Picking one of the crystals of space group Pc by its band gap

Here is our question. Which of 9 crystals of space group Pc has a band gap of 2.91 eV, within 0.10 eV? We calculate the band gap for one candidate at a time, using LDA in GPAW 26.7.0.

Earlier calculations give the formation energy of each candidate. The table below lists these values.

| candidate | formation energy (eV/atom) |
|---|---|
| Os2P2NCl | -0.110 |
| HfTiO4 | -3.637 |
| Os2P2NF | -0.437 |
| GeSeS | -0.298 |
| Mg2SiGeN4 | -1.164 |
| SiSeS | -0.554 |
| AlGa3Sb4 | -0.140 |
| In4As3P | -0.212 |
| SrCaZnWO6 | -2.828 |

Earlier work on crystals of space group Pc gives us a hint. If the formation energy is higher, the band gap is mostly smaller. We follow this hint when choosing.

Let us begin with In4As3P. Its band gap is 0.00 eV.

This falls short of the target. Next we look for a lower formation energy. We take SrCaZnWO6, whose formation energy is -2.828 eV/atom. It yields 2.99 eV.

This crystal fits. The search is over.